At what biaxial strain in the (100) plane does Ta4Co7Cu (C2/m) reach a strain normal to the plane of 1.0 %, within 0.1 %? To find out, I run calculations with MACE-MPA-0 in MACE. The setup allows runs at -1, -0.5, +0.5 and +1 %, with no settings in between or beyond these.

The run at -0.5 % comes out at 0.5 %.

The value so far is too low. Since a crystal that is stretched in a plane usually gets thinner across it, the next run moves to -1 %, which gives 1.0 %.

With 1.0 % at -1 %, the target of 1.0 % is met. The search used two runs.